## Dependence of the density of YNbO4 (I-4m2) on pressure

Calculations with PET-MAD-S 1.6+D3(BJ) in UPET 0.3.1 serve to find the pressure that brings the density of YNbO4 (I-4m2) to 4.97 g/cm³, to within 0.02 g/cm³. Calculations are available only at 0, 4, 8 and 12 GPa, so the answer must be chosen from these settings.

The search begins at 0 GPa with a value of 4.66 g/cm³. It is known that pressure raises the density. The present value is too low, so the search moves to 4 GPa and obtains 4.77 g/cm³.

The last two points, joined by a straight line, meet the target at roughly 11.3 GPa. The closest available setting is 12 GPa, with a result of 4.97 g/cm³. With this result inside the tolerance, the search stops.

The table below lists all runs described above, in the order in which they were performed.

```
pressure (GPa)  density (g/cm³)
0                          4.66
4                          4.77
12                         4.97
```